## Selecting from crystals that contain scandium by mean nearest-neighbour distance

The aim is to find, among 11 crystals that contain scandium, one with a mean nearest-neighbour distance of 2.97 Å, within 0.03 Å. Candidates are calculated one after another with PBE in GPAW. The known mean atomic masses of the candidates are listed below.

\begin{tabular}{lrr}
\hline
candidate & structure & mean atomic mass (u) \\
\hline
ScSnSe2I & I-4m2 & 89.7 \\
ScGeSbTe4 & Cmme & 107.1 \\
Sc2C & P-3m1 & 34.0 \\
MgScInC2 & P-4m2 & 41.6 \\
ScTaSn2O6 & P4/mmm & 55.9 \\
ScTi4TaGa8 & C2/m & 69.7 \\
Sc3CuTe2S3 & P-62m & 61.1 \\
ScHO2 & Pnma & 19.5 \\
Sc2BiSbTe4Se2 & Pm & 108.9 \\
ScTaPd2Sn2 & R3m & 112.7 \\
ScHf5 & P-62m & 156.2 \\
\hline
\end{tabular}

In crystals that contain scandium, as earlier results show, the mean nearest-neighbour distance mostly rises with the mean atomic mass: a higher mean atomic mass goes with a larger mean nearest-neighbour distance. This guides the search.

The search starts with ScTi4TaGa8, which gives 2.65 Å. The value lies below the target, so the next candidate needs a higher mean atomic mass. ScGeSbTe4, with 107.1 u, gives 2.97 Å. The result meets the target value 2.97 Å. This crystal is the one sought, found after two runs.